The question is which of 10 crystals that contain antimony reaches an effective electron mass of 0.333 mₑ, with a tolerance of 0.040 mₑ. PBE calculations in CP2K 2026.2 test one candidate at a time. The table lists the band gap for each candidate, taken from earlier calculations.

| candidate | band gap (eV) |
|---|---|
| Al5Sb2P3 (R3m) | 0.3 |
| Al5BiSb4 (R3m) | 0.8 |
| Al2InSbP2 (P3m1) | 0.4 |
| KNaNbSbO6 (F-43m) | 2.1 |
| Ta2NbSbO10 (Pm) | 1.0 |
| Lu2InSbO6 (R3) | 2.3 |
| TaAl2SbO8 (P2) | 2.5 |
| GaSbTe3 (Cc) | 0.6 |
| NaNbSb2O6 (P4mm) | 0.7 |
| Mg3WPb3Sb2O14 (P321) | 2.5 |

For crystals that contain antimony, earlier results show that the effective electron mass is mostly larger when the band gap is larger, so the next candidate is chosen with that in mind.

The first candidate is GaSbTe3, and its effective electron mass comes out as 0.560 mₑ. That lies above the target. Choosing a smaller band gap leads to Al5Sb2P3, at 0.3 eV, which gives 0.358 mₑ. This crystal is the one that was looked for, so the search ends here.